# Exercise: choosing among crystals of three elements by effective electron mass

Which of these 10 crystals of three elements reaches an effective electron mass of 0.735 mₑ, within 0.030 mₑ? Candidates are calculated singly with WC in SIESTA. Before these calculations, the crystal structures were relaxed with PBE.

From earlier calculations, the candidates have the following values of band gap.

```
candidate  structure  band gap (eV)
Ba2Bi2O5      P2_1/c           2.02
Al3GaO6           Cm           3.48
Ga6P5N          P31m           0.50
ZrGeO4         P-4m2           0.79
AlGa2N3         P3m1           2.19
Ba2Sb2O5      P2_1/c           1.74
MgZn3Se4        P3m1           1.44
ScIn3O6           R3           1.86
TaBiO4        I4_1/a           3.31
Mg6ZnSe7        R-3m           1.15
```

For crystals of three elements, earlier results show that those with a larger band gap mostly have a larger effective electron mass, so the choice follows band gap.

1. Calculating MgZn3Se4 first yields an effective electron mass of 0.111 mₑ.
2. Too low, so the next pick has a larger band gap: TaBiO4, 3.31 eV, giving 1.148 mₑ.
3. To bring the value down, we choose a smaller band gap. AlGa2N3 has 2.19 eV and gives 0.187 mₑ.

The results so far and the rule guiding the search place the band gap of the wanted crystal between 2.19 eV and 3.31 eV. No untried candidate lies in this range, so the search ends without a match. The closest result was that of TaBiO4, at 1.148 mₑ.